Here's the question: at which biaxial strain in the (100) plane does the mean nearest-neighbour distance of Cu2ZnSnS4 (I-42m) reach 2.352 Å, to within 0.001 Å? We answer it with PBE calculations in Quantum ESPRESSO. The runs available to us cover 0, +0.8, +1.6 and +2.4 %, and nothing in between.

The first run, at +0.8 %, gives 2.347 Å.

With the value too low, and given that stretching a crystal usually moves its atoms apart, the next setting to try is +1.6 %. It gives 2.352 Å. So we are within the tolerance of the target and can stop here.